Among 11 crystals of space group P4/mmm, which one has a maximum zone-centre phonon frequency without LO shift of 623.4 cm⁻¹? The tolerance is 20.0 cm⁻¹. Candidates are calculated one after another with PET-OMAD-S in UPET 0.3.1. The table below gives the mean nearest-neighbour distance of each candidate, taken from earlier calculations.

| candidate | mean nearest-neighbour distance (Å) |
|---|---|
| CdSnSe2 | 2.8832 |
| Li2MgSb | 2.9861 |
| HgPbTeS | 2.9111 |
| ZrAlC2 | 2.2223 |
| CdSnS2 | 2.7731 |
| Li2Mg3As2Te | 2.7660 |
| CaPbTe2 | 3.1905 |
| CdSnTe2 | 3.0516 |
| ZrSiCN | 2.1673 |
| TaNbP2 | 2.5115 |
| ZrMoCN | 2.2040 |

Within crystals of space group P4/mmm, the mean nearest-neighbour distances and maximum zone-centre phonon frequencies without LO shift from earlier results mostly move in opposite directions. A larger mean nearest-neighbour distance thus points to a lower maximum zone-centre phonon frequency without LO shift. This guides which candidate is tried next.

First, CdSnTe2 is calculated. The result is 111.5 cm⁻¹. The target is higher than this result. A candidate with a smaller mean nearest-neighbour distance is therefore chosen. ZrMoCN, at 2.2040 Å, gives 569.3 cm⁻¹. The value is below the target. The next candidate needs a smaller mean nearest-neighbour distance. ZrSiCN has 2.1673 Å and gives 629.9 cm⁻¹. The tolerance is met by this crystal. The search took three runs in total.